The change in volume per atom of oxygen-doped crystals and the choice of a candidate

Calculations with r2SCAN in VASP, made for one candidate at a time, are to find which of 9 oxygen-doped crystals has a change in volume per atom of 0.38 %, within 0.08 %.

Previous calculations provide the distance to the site's neighbours for all candidates.

| candidate | crystal structure | defect | mean distance to neighbours (Å) |
|---|---|---|---|
| NbN | NiAs type | O-doped, cell of 36 atoms | 2.27 |
| MgTiN2 | Pnma | O-doped, cell of 32 atoms | 2.12 |
| ScAlInN3 | P-3m1 | O-doped, cell of 48 atoms | 2.32 |
| K2BrCl | R-3m | O-doped, cell of 28 atoms | 2.99 |
| ScInN2 | P2/m | O-doped, cell of 24 atoms | 2.35 |
| SiGe5N8 | Pm | O-doped, cell of 28 atoms | 1.92 |
| GeN2 | Pa-3 | O-doped, cell of 24 atoms | 1.95 |
| ScGa5N6 | R3 | O-doped, cell of 24 atoms | 2.04 |
| Ta2C | CdI2 type | O-doped, cell of 27 atoms | 2.24 |

Since earlier results for oxygen-doped crystals mostly pair a larger distance to the site's neighbours with a smaller change in volume per atom, the candidates are chosen accordingly.

For O-doped ScGa5N6, the first candidate, the calculated change in volume per atom is 1.79 %.

Since the value is too high, O-doped ScInN2 is chosen next for its larger distance to the site's neighbours of 2.35 Å. It yields 0.40 %.

It is thus the crystal that was looked for.